The goal here is to find the share of In replaced by Al at which In5Sb2As3 (Cm) has a mean nearest-neighbour distance of 2.547 Å, within 0.009 Å. We answer this with PBEsol, using VASP. Keep in mind that the settings are fixed in advance. Only 0, 20, 60, 80 and 100 % can be used.

The search begins with a run at 20 %, which gives 2.611 Å.

That is too high. To find out which way to move, a second run at 80 % is needed. It gives 2.517 Å.

From the last two runs, a linear estimate gives about 61 %. The run at 60 %, the nearest setting available, yields 2.543 Å.

Since this is close enough to 2.547 Å, the search is complete.

The runs discussed above are gathered in the following table, listed in the order they were carried out.

| share replaced (%) | mean nearest-neighbour distance (Å) |
|---|---|
| 20 | 2.611 |
| 80 | 2.517 |
| 60 | 2.543 |